### Setting the in-plane stress of AlCoRuSn (P4mm) by varying the biaxial strain in the (001) plane

Calculations with PBEsol in VASP 6.6.1 are used to find a biaxial strain in the (001) plane for AlCoRuSn (P4mm). At that setting, the in-plane stress should equal -6.62 GPa within 0.70 GPa. Calculations are available only at the following settings: -2, -1, +1 and +2 %.

The first setting is +2 %. It gives 6.41 GPa.
So far the result is too high. It is known that more stretching needs more tensile stress. The search therefore moves to -1 %. The value there is -3.49 GPa.
On a linear estimate, the target lies at about -1.9 %. The nearest setting we can use is -2 %. There the value is -6.94 GPa.
The run at -2 % gives -6.94 GPa, which meets the target of -6.62 GPa. This required three runs.